Among 17 crystals of space group C2/m, one with a formation energy of -3.417 eV/atom, within 0.100 eV/atom, is wanted. Calculations with MACE-MPA-0 in MACE 0.3.16 treat one candidate at a time. The table below lists the mean nearest-neighbour distance of each candidate, as known from earlier calculations.

| candidate | mean nearest-neighbour distance (Å) |
|---|---|
| MgCuS2 | 2.3962 |
| ZrTi3O8 | 1.9782 |
| SnPb4Te5 | 3.2463 |
| Zr2HfTiO8 | 2.0349 |
| Co2NiPtSi8 | 2.3298 |
| Zr2CN | 2.3139 |
| Pb6Se5S | 3.0643 |
| Sc5B2N7 | 1.8296 |
| InAuS2 | 2.6257 |
| ScGaCu2O4 | 1.9072 |
| YScSi2O7 | 1.7406 |
| Sr2HfSnO6 | 2.1688 |
| ZrNbO4 | 2.0490 |
| Ti2VCrC4 | 2.0744 |
| Y3Sc2GaN6 | 2.2750 |
| GeSnBi4Te8 | 3.0431 |
| TiTa3C4 | 2.2042 |

Earlier work on crystals of space group C2/m shows a common tendency. Those with the larger mean nearest-neighbour distance mostly also have the higher formation energy. The next candidate is chosen with this in mind.

A first calculation for GeSnBi4Te8 gives a formation energy of -0.091 eV/atom.

This is too high, so a crystal with a smaller mean nearest-neighbour distance comes next. It is Sc5B2N7, with a mean nearest-neighbour distance of 1.8296 Å, and it gives -1.180 eV/atom.

The next candidate, YScSi2O7, has a smaller mean nearest-neighbour distance of 1.7406 Å, since the last result was too high. It gives -3.364 eV/atom.

This value is close enough to the target of -3.417 eV/atom. The search among the crystals ends here.